The task is to find the biaxial strain in the (100) plane that brings the band gap of Mg3HgO4 (Cmmm) to 0.61 eV, within 0.01 eV. Each run is a PBE calculation in CP2K 2026.2. Only the settings -2.25, -1.5, -0.75 and 0 % are open to us.

At 0 %, the first run yields 0.55 eV. The first run used an extreme setting. Its value is too low. Only settings on one side remain. The next run uses -1.5 %. It gives 0.68 eV. The last two runs define a straight line. That line hits the target at roughly -0.69 %. The run at -0.75 %, the nearest setting, gives 0.61 eV. This meets the target. At -0.75 %, the value is 0.61 eV. The search took three runs.